## Finding a shear modulus match among crystals that contain vanadium

This search looks for a crystal among 9 crystals that contain vanadium whose shear modulus comes to 152.3 GPa, to within 7.0 GPa. Each is calculated in turn with PBEsol in Quantum ESPRESSO.

For each candidate, formation energy is already known from earlier calculations:

| candidate | formation energy (eV/atom) |
|---|---|
| VGaFe2 (Heusler) | -0.355 |
| VAlC2 (P6_3mc) | 0.164 |
| VAlFe2 (Heusler) | -0.456 |
| TaV2N3 (R32) | -1.367 |
| Ti2VC3 (I4/mmm) | -0.787 |
| NbV3 (Fm-3m) | 0.052 |
| VNiAs (half-Heusler) | -0.189 |
| VInFe2 (Heusler) | 0.051 |
| V2ReW (Heusler) | -0.252 |

Earlier results for crystals that contain vanadium show that a higher formation energy mostly comes with a lower shear modulus. This guides the choice of candidate.

NbV3 is run first and gives 28.6 GPa.

Result too low. Next candidate Ti2VC3, formation energy -0.787 eV/atom, lower than before. Result 204.4 GPa.

From a linear estimate, the target lies at a formation energy of about -0.538 eV/atom. VAlFe2 has -0.456 eV/atom and yields 148.9 GPa.

This crystal meets the target within tolerance. The search stops here.